In this part I wanted to find out at which strain along [0001] under uniaxial stress the band gap of W2Mo2Te5Se3 (P3m1) reaches 0.434 eV, within 0.003 eV. To answer this I ran calculations with LDA in GPAW. Before these calculations, I had relaxed the crystal structures with rev-vdW-DF2. Only -2, -1, 0, +1 and +2 % could be used as settings in my runs.

My first run, at 0 %, gave 0.444 eV.

Since the result was too high and a single run did not show the direction, I ran a second calculation at -2 %, which gave 0.364 eV.

Between -2 % and 0 % the result passes the target, so I ran -1 % next. This gave 0.436 eV.

The result is within the tolerance, which ended the search after three runs.

If I interpolate between the runs, exactly 0.434 eV would be reached at about -1.03 %.